For 13 crystals of three elements, the question is which one has a density of 11.24 g/cm³, give or take 0.30 g/cm³. The density of each candidate is calculated in turn with PBEsol in VASP 6.6.1. The following table lists the known mean atomic mass of each candidate.

```
candidate	mean atomic mass (u)
LaAgF4 (P-6m2)	53.80
GaIn3O6 (R-3)	51.02
PdGeO2 (P4/mmm)	52.76
NiIrGe2 (Pmn2_1)	99.04
Zr3HfS8 (P-43m)	59.05
GaAlN2 (Pca2_1)	31.18
TaVO5 (I4mm)	44.56
Ti3TaC4 (R-3m)	46.57
GaFeCo2 (Heusler)	60.86
HfTaO4 (P4/mmm)	70.57
TiSnO3 (P2_1/m)	42.91
Ga2InBi3 (P3m1)	146.87
BiVO4 (I4_1/amd)	53.99
```

Among crystals of three elements, a higher mean atomic mass has mostly gone with a higher density in earlier results, and the search uses this as a guide.

A first calculation for PdGeO2 yields a density of 7.26 g/cm³. The result falls short of the target. Moving to a higher mean atomic mass, the next candidate is HfTaO4 (70.57 u), which gives 11.33 g/cm³. Here the search is complete. This is the crystal that matches 11.24 g/cm³.